On the dependence of the volume per atom of NbWS4 (Cm) on strain along [010] under uniaxial stress

The question taken up next concerns NbWS4 (Cm): which strain along [010] under uniaxial stress gives it a volume per atom of 18.01 Å³, to within 0.04 Å³? It is settled by calculations with r2SCAN+D3(BJ) in VASP. Calculations are available at -4.5, -3, -1.5 and 0 % and at no other settings.

The first run, at 0 %, gives 18.49 Å³. So far the result is too high. It is known that stretching a crystal usually gives it more volume, and this points the search toward -1.5 %. The value there is 18.31 Å³. According to a straight line through the two most recent results, the target lies at about -4.0 %. Since the nearest setting available is -4.5 %, the next run is made there and gives 17.93 Å³. The runs at -4.5 % and -1.5 % fall on either side of the target. Accordingly, the next run is placed at -3 %, and it yields 18.12 Å³. For the target of 18.01 Å³, the search ends without a match. The adjacent settings -4.5 % and -3 % fall on either side of it, neither within the tolerance. Closest is -4.5 %, at 17.93 Å³, and a straight line between the two results meets the target near -3.9 %.

Each of the runs discussed so far appears in the table that follows, arranged in order of execution.

```
strain (%)	volume per atom (Å³)
0	18.49
-1.5	18.31
-4.5	17.93
-3	18.12
```